Crystals that contain bismuth: selection by band gap

Search among 10 crystals that contain bismuth for a band gap of 3.61 eV (tolerance 0.10 eV). Each candidate run separately, HSEsol in VASP. Input structures: relaxed with PBE. Mean atomic mass of each candidate, already known:

| candidate | mean atomic mass (u) |
|---|---|
| InPb2BiO6 (Fm-3m) | 83.4 |
| Sr2TaBiO6 (I4/m) | 66.1 |
| AlBiO3 (R3c) | 56.8 |
| TaBi2SbO8 (Immm) | 70.7 |
| RuBiO3 (R3c) | 71.6 |
| Li2ScBiS4 (C2/m) | 49.5 |
| GaBi (zinc blende) | 139.4 |
| Cr2AgBiO8 (I-4) | 45.7 |
| Na2Bi2SO3 (Imm2) | 68.0 |
| Ge2BiSbTe5 (Cm) | 123.8 |

For crystals that contain bismuth, earlier results give a trend: where the mean atomic mass is higher, the band gap is mostly smaller. The choice of candidates follows this.

Start with Ge2BiSbTe5: 0.21 eV.

Below target, so lower mean atomic mass next: AlBiO3, mean atomic mass 56.8 u, gives 3.99 eV.

A line through the last two points gives mean atomic mass near 63.5 u. Sr2TaBiO6, at 66.1 u, is nearest. Result 3.73 eV.

Estimate by straight line: mean atomic mass ≈ 70.4 u. Next TaBi2SbO8 (70.7 u): 1.25 eV.

To bring the result up, Na2Bi2SO3 is calculated next, with a lower mean atomic mass of 68.0 u. It gives 2.09 eV.

Search closed without a match. From the results so far and the rule guiding the search, the wanted crystal should have a mean atomic mass between 66.1 u and 68.0 u. None of the untried candidates falls in that range. Closest result: Sr2TaBiO6, at 3.73 eV. Stopped after five runs.